Locating a target band gap among crystals that contain silver

A crystal with a band gap of 1.77 eV, within 0.07 eV, was searched for among 9 crystals that contain silver. To this end, the band gap was computed with ABINIT, using PBE, for one candidate at a time. The structures used here were obtained from a preceding relaxation with PBEsol.

The table below summarizes the mean atomic mass of the candidates, which was known prior to the search.

| candidate | structure | mean atomic mass (u) |
|---|---|---|
| Ca3Ag3Sb2As | P-62m | 84.7 |
| AgPtW6 | Pm-3 | 175.7 |
| AgRu | Pmmn | 104.5 |
| Li2AgAuO2 | Fmmm | 58.5 |
| Ga4AgAu | Pmn2_1 | 97.3 |
| AgNbO3 | R3c | 49.8 |
| K2Ag2TeSe | P4mm | 83.4 |
| GaAgO2 | P6_3/mmc | 52.4 |
| TaNbAg2O6 | Fm-3m | 58.6 |

Earlier results for crystals that contain silver show that those with a higher mean atomic mass mostly have a smaller band gap. This trend was used to guide the choice of candidates.

The first candidate was Ga4AgAu, for which a band gap of 0.00 eV was obtained.

Since the value fell short of the target, AgNbO3, with a lower mean atomic mass of 49.8 u, was calculated next, yielding 1.84 eV.

This crystal matches the target of 1.77 eV within the tolerance and was accordingly taken as the result of the search.